**Finding the strain along [100] under uniaxial stress that gives YSc2N3 (Immm) a target minimum optical phonon frequency**

Target: a minimum optical phonon frequency of 157.1 cm⁻¹ ± 2.0 cm⁻¹ for YSc2N3 (Immm). The setting varied is strain along [100] under uniaxial stress, and each run is a PBEsol calculation in Quantum ESPRESSO. The available settings are limited to -0.5, 0, +0.5 and +1 %.

A first calculation at 0 % returns 148.7 cm⁻¹. Too low so far. To establish the direction, a second point is taken at +0.5 %, which yields 138.7 cm⁻¹. From a linear estimate the target should lie at roughly −0.42 %. The run is made at −0.5 %, the closest available setting, and returns 157.7 cm⁻¹. That lies close enough to 157.1 cm⁻¹, and the search stops after three runs.